This section searches for the biaxial strain in the (001) plane at which Mg2P2O7 (C2/m) has a band gap of 8.05 eV, within 0.02 eV. The runs use PBE0@PBE in GPAW. These calculations start from structures that had already been relaxed with PBEsol. No values are stored for settings other than -1.6, -0.8, 0, +0.8 and +1.6 %.

Starting at 0 % gives a value of 8.25 eV. At this point the value is too high. To find out which way to go, a run at -1.6 % is added, and it gives 8.45 eV.

Following a straight line through the last two points, the target should be reached near +1.60 %. At +1.6 %, the closest available setting, the result is 8.04 eV. Since this lies within the tolerance of the target, no further runs are needed.